### Biaxial strain in the (001) plane needed for a chosen volume per atom in HgCdSe2 (P-4m2)

Which biaxial strain in the (001) plane brings the volume per atom of HgCdSe2 (P-4m2) to 28.65 Å³? We accept results within 0.04 Å³. Each run is done with VASP at the r2SCAN+rVV10 level. Runs are only possible at -4.5, -3, -1.5 and 0 %.

Run 1 is at 0 % and gives 28.88 Å³. So far the result is too high. From physics, stretching a crystal usually gives it more volume. The next setting is chosen on the side this points to. −1.5 % gives 28.66 Å³. This value is close enough to the target of 28.65 Å³. The search took two runs.